Sought: the biaxial strain in the (0001) plane that gives GaInAs2 (R3m) a density of 5.264 g/cm³, within 0.008 g/cm³. All runs were made with PBE in VASP 6.6.1. No settings other than -1.5, -1, -0.5 and 0 % were considered in the calculations.

First, a run at 0 % is performed, giving 5.200 g/cm³. The next run used -0.5 %, which gave 5.238 g/cm³. This setting was chosen on the side indicated by physics, since stretching a crystal usually lowers its density and the preceding value was too low. A linear estimate through the last two results gives about -0.84 %. The closest available setting, -1 %, is used next and yields 5.278 g/cm³. Although 5.264 g/cm³ is bracketed by the results for -1 % and -0.5 %, which are neighbouring settings, neither result is close enough to it. No finer setting is available. The best result is 5.278 g/cm³, for -1 %, and linear interpolation puts the target at about -0.83 %.